This brief records a search among 16 crystals of space group Fm-3m that contain chlorine for a refractive index of 1.666 (tolerance 0.020). Each candidate is calculated in turn with VASP 6.6.1 at the PBEsol level. The table below lists the minimum direct gap of each candidate, taken from previous calculations.

```
candidate,minimum direct gap (eV)
Rb2LaAgCl6,3.635
Cs2NaLaCl6,4.994
Cs2LiYCl6,4.849
K2TiCl6,2.063
Cs2AgPCl6,1.903
K2LaAgCl6,3.625
Cs2KYCl6,5.146
Cs2NaSbCl6,3.153
Rb2TiCl6,2.125
Tl2SnCl6,2.297
Rb2AgSbCl6,2.263
Cs2TiCl6,2.255
K2PtCl6,1.696
Tl2AgBiCl6,1.992
Cs2LiLaCl6,4.828
Na2TiCl6,1.935
```

The selection is guided by a trend seen in earlier results for crystals of space group Fm-3m that contain chlorine: those with a larger minimum direct gap tend to have a lower refractive index.

1. The first result, for Rb2AgSbCl6, is 2.178.
2. Since the value exceeds the target, the next candidate has a larger minimum direct gap. This is Cs2KYCl6 (5.146 eV), which yields 1.632.
3. The straight line through the two most recent results reaches the target near a minimum direct gap of 4.966 eV. Cs2NaLaCl6, with 4.994 eV, is the closest candidate left. Its result is 1.673.

This is the crystal that was sought, and the search ends here.